The question is at which biaxial strain in the (001) plane the mean nearest-neighbour distance of TiSi3O8 (P2/m) reaches 1.8034 Å, within 0.0006 Å. Calculations with PBEsol in Quantum ESPRESSO answer it. Values can be obtained at 0, +0.5, +1 and +1.5 %, but not in between.

The first run, at +1 %, gives 1.8074 Å. So far the value is too high. It is known that stretching a crystal usually moves its atoms apart. The search therefore moves to 0 %, which gives 1.7991 Å. By a linear estimate from the last two runs, the target lies at about +0.52 %. The next run is at +0.5 %, the closest setting. It gives 1.8032 Å. This lies close enough to the target of 1.8034 Å. The search stops after three runs.

The table below lists all runs in the order in which they were made.

\begin{tabular}{lr}
\hline
strain (\%) & mean nearest-neighbour distance (Å) \\
\hline
1 & 1.8074 \\
0 & 1.7991 \\
0.5 & 1.8032 \\
\hline
\end{tabular}